### Mean nearest-neighbour distance across crystals that contain mercury: search for a target value

Goal: a mean nearest-neighbour distance of 2.470 Å (tolerance 0.030 Å) among 10 crystals that contain mercury. Method: PET-OMAD-S in UPET 0.3.1, one candidate per run.

Known mean atomic mass of the candidates:

```json
[
  {"candidate": "BeHgS2 (P4/mmm)", "mean atomic mass (u)": 68.4},
  {"candidate": "Cd3Hg3Te2SeS3 (P31m)", "mean atomic mass (u)": 114.1},
  {"candidate": "Hg3Te2S (P3m1)", "mean atomic mass (u)": 148.2},
  {"candidate": "CdHg2Te3 (I-4m2)", "mean atomic mass (u)": 149.4},
  {"candidate": "MgHgO2 (Pmmn)", "mean atomic mass (u)": 64.2},
  {"candidate": "MgHgTe2 (P-4m2)", "mean atomic mass (u)": 120.0},
  {"candidate": "Ca3CdHg2 (P-3m1)", "mean atomic mass (u)": 105.6},
  {"candidate": "ZnHg4Te4Se (R3m)", "mean atomic mass (u)": 145.7},
  {"candidate": "Na2HgSn (F-43m)", "mean atomic mass (u)": 91.3},
  {"candidate": "Zn3CdHgTe5 (Cc)", "mean atomic mass (u)": 114.7}
]
```

Among crystals that contain mercury, earlier results indicate that a higher mean atomic mass usually comes with a larger mean nearest-neighbour distance. This tells me which candidate to try.

My first calculation was for MgHgO2. It gave 2.107 Å. Since the value falls short of the target, I took Ca3CdHg2, whose mean atomic mass is higher at 105.6 u. The result was 3.200 Å. From a straight line through the last two results, the target lies at a mean atomic mass of about 77.9 u. The run for BeHgS2, the nearest remaining candidate at 68.4 u, gave 2.547 Å. After three runs, I am ending the search without a match. Based on the results so far and the rule guiding the search, the crystal I am looking for should have a mean atomic mass between 64.2 u and 68.4 u, but none of the untried candidates falls in that range. The closest result was that of BeHgS2, with 2.547 Å.